# Screening crystals that contain germanium by volume per atom

Which of 10 crystals that contain germanium has a volume per atom of 24.714 Å³, within 0.600 Å³? We calculate the volume per atom for one candidate at a time, using optB88-vdW in CP2K 2026.2.

The following table lists the mean atomic mass of the candidates, which is already known.

```
candidate    structure  mean atomic mass (u)
GeSb2Te2S2         R3m                    91
Sc2GeSnTe5         R3m                   102
Zr3TaSi2Ge2         Pm                    82
Si2GeC            Pmm2                    35
SiGe             P-6m2                    50
TaSi5Ge4C2          Pm                    53
ZrSiGeN4            Cm                    35
Ge5Te2SeS2        I4mm                    76
Ta3Si3Ge5C        P3m1                    84
Sc2Ge2Te5        P-3m1                    97
```

For crystals that contain germanium, earlier results show that the mean atomic mass and the volume per atom mostly rise together. So a higher mean atomic mass points to a larger volume per atom. I chose candidates with this in mind. The first candidate is Sc2GeSnTe5. Its volume per atom comes out as 31.673 Å³. This is too high. So we pick a crystal with a lower mean atomic mass: Ge5Te2SeS2, with 76 u. It gives 25.490 Å³. The value is too high, so the next crystal needs a lower mean atomic mass. We try TaSi5Ge4C2 (53 u) and get 16.968 Å³. The search ends here without a match. From the results so far and the search rule, the wanted crystal should have a mean atomic mass between 53 u and 76 u. None of the untried candidates has a mean atomic mass in this range. The closest result was that of Ge5Te2SeS2, with 25.490 Å³.